# Which biaxial strain in the (0001) plane brings SiSn (wurtzite) to the wanted density

I searched for the biaxial strain in the (0001) plane at which the density of SiSn (wurtzite) is 4.38 g/cm³, give or take 0.01 g/cm³, using PBEsol in VASP 6.6.1. Only 0, +0.75, +1.5 and +2.25 % are available as settings for these runs.

The run at +0.75 % came first, with 4.48 g/cm³. With the current value too high, and given that stretching a crystal usually lowers its density, the sensible next step was +1.5 %. It produced 4.42 g/cm³. A straight line through the last two runs reaches the target at about +2.00 %. The nearest setting available is +2.25 %, which gave 4.38 g/cm³. That was close enough, so the search ended after three runs.